From 12 crystals that contain tantalum, a crystal is to be identified whose density is 6.11 g/cm³, within 0.10 g/cm³. The density is obtained one candidate at a time from PBE+D3(BJ) calculations in GPAW 26.7.0.

For each candidate, the already known mean atomic mass is listed below.

| candidate | structure | mean atomic mass (u) |
|---|---|---|
| TaNbSe2S2 | C2/m | 82.65 |
| TaNbW2Se4S4 | P-6m2 | 90.47 |
| TaS2 | CdI2 type | 81.69 |
| HfTaTe4 | P2/m | 144.97 |
| Ta2ReMoTe4S4 | Pm | 106.89 |
| TaSbS4 | P3m1 | 71.83 |
| TaMoTe2Se2 | P-6m2 | 115.01 |
| TaAsCl | P6_3mc | 97.11 |
| TaWSn2S8 | P3m1 | 71.56 |
| TaNbS4 | P-3m1 | 67.02 |
| TaTe2 | R3m | 145.38 |
| Hf2TaSe2S4 | P-3m1 | 91.57 |

Among crystals that contain tantalum, a higher mean atomic mass has in earlier results mostly gone with a higher density, and the search is guided accordingly.

1. Starting with TaS2, the calculated density is 7.35 g/cm³.
2. To lower the result, the search moves to a lower mean atomic mass: TaNbS4, with 67.02 u, gives 6.06 g/cm³.

This crystal therefore satisfies the condition, and the search ends after two runs.